### Screening crystals of space group P2_13 that contain sulfur for a chosen lattice parameter a

In this section I try to find which of 9 crystals of space group P2_13 that contain sulfur has a lattice parameter a of 5.757 Å to within 0.020 Å, calculating the lattice parameter a of one candidate after another with PET-OMAD-S in UPET.

For each candidate, the mean atomic mass is already known, as shown in the table below.

```
candidate  mean atomic mass (u)
ZrSO                       46.4
CoSbS                      70.9
HfSO                       75.5
SnSO                       55.6
CoAsS                      55.3
PdSbS                      86.7
PdSeS                      72.5
TiSO                       32.0
PdAsS                      71.1
```

The choice of candidates was guided by earlier results for crystals of space group P2_13 that contain sulfur, which show that those with a higher mean atomic mass mostly have a larger lattice parameter a as well. I started with SnSO, and its lattice parameter a comes out as 5.718 Å. Since the result is too low, I chose a crystal with a higher mean atomic mass next, namely CoSbS (70.9 u), and it gives 5.759 Å. That is within the tolerance, which identifies this crystal as the one being searched for.